This entry looks for the strain along [001] under uniaxial stress at which MoB (I4_1/amd) has a volume per atom of 10.208 Å³, within 0.008 Å³. The runs use PBEsol in the unnamed plane-wave code. Calculations can be run at 0, +1, +2 and +3 % and at no other settings.

The first run, at 0 %, gives 10.158 Å³. The value so far is too low. It is known that stretching a crystal usually gives it more volume. The next setting is therefore +2 %. It gives 10.261 Å³.

By a straight line through the last two results, the target lies at about +1.0 %. +1 % is the nearest setting that can be used. It gives 10.209 Å³. That is within the allowed distance from 10.208 Å³. The search is complete.